We look for the pressure at which Al2Ru (I4/mmm) has a lattice parameter c of 8.244 Å. A deviation of up to 0.010 Å is accepted. The calculations use PBEsol in VASP. Runs can be carried out at 0, 5, 10, 15 and 20 GPa and at no other settings.

We begin with a run at 0 GPa. This gives 8.422 Å. At this point the value is too high. The relevant fact is that pressure usually shortens the lattice parameters. This points to 5 GPa as the next setting. The run gives 8.343 Å. Drawing a straight line through the last two results gives about 11.3 GPa for the target. The nearest setting available is 10 GPa. It yields 8.274 Å. The last step went the right way but not far enough. The next run is at 15 GPa, further on. It gives 8.213 Å. No available setting meets the target. The results for 10 GPa and 15 GPa lie on either side of 8.244 Å. Both miss the tolerance. The closest is 10 GPa, which gives 8.274 Å. Straight-line interpolation puts the target at about 12.5 GPa.

All runs from this section appear in the table below. They are given in the order in which they were made.

| pressure (GPa) | c (Å) |
|---|---|
| 0 | 8.422 |
| 5 | 8.343 |
| 10 | 8.274 |
| 15 | 8.213 |